## Searching among crystals that contain niobium for a chosen mean nearest-neighbour distance

Among 12 crystals that contain niobium, we look for one whose mean nearest-neighbour distance is 2.789 Å, to within 0.030 Å. Each candidate is calculated separately with r2SCAN, using VASP.

For every candidate the mean atomic mass is known in advance, as listed below.

\begin{tabular}{lrr}
\hline
candidate & structure & mean atomic mass (u) \\
\hline
TaNb3PN3 & Pm & 66.6 \\
NbW & P4/nmm & 138.4 \\
HfNb2N3 & C2/m & 67.7 \\
CaNbVO6 & P-1 & 31.1 \\
Nb5MoB3C3 & P3m1 & 52.4 \\
Ti2NbSiC4 & P3m1 & 33.1 \\
NbAg & P4/mmm & 100.4 \\
TiTaNbN3 & Amm2 & 60.6 \\
HfNbN2 & R-3m & 74.9 \\
NbSi6C7 & R3m & 24.7 \\
ZrNb2N3 & C2/m & 53.2 \\
TiNbSi2Ge2 & C2 & 57.0 \\
\hline
\end{tabular}

The choice is guided by what earlier results show for crystals that contain niobium. Within this group, a higher mean atomic mass mostly comes with a larger mean nearest-neighbour distance. We begin with HfNb2N3, which gives 2.185 Å. This is too low, so we turn to a crystal with a higher mean atomic mass: NbW, whose mean atomic mass is 138.4 u. It gives 2.782 Å. Since this falls within the tolerance, this crystal is the answer, found after two runs.